# How the pressure must be set to reach the wanted band gap in LuAl2BiO6 (P4/mmm)

Problem: at which pressure does the band gap of LuAl2BiO6 (P4/mmm) reach 2.69 eV, to within 0.01 eV? This is answered by calculations with WC in Quantum ESPRESSO. Before these calculations, the structures were relaxed with PBE. Calculations can only be run at the following settings: 0, 2.5, 5, 7.5 and 10 GPa.

At 5 GPa the result is 2.81 eV. This is too high, and one run does not show which way to go, so a second run is made at 7.5 GPa. It gives 2.87 eV. A straight line through the last two runs reaches the target at about 0.0 GPa. The nearest available setting is 0 GPa, which gives 2.69 eV. That lies within the tolerance, and the search is complete after three runs.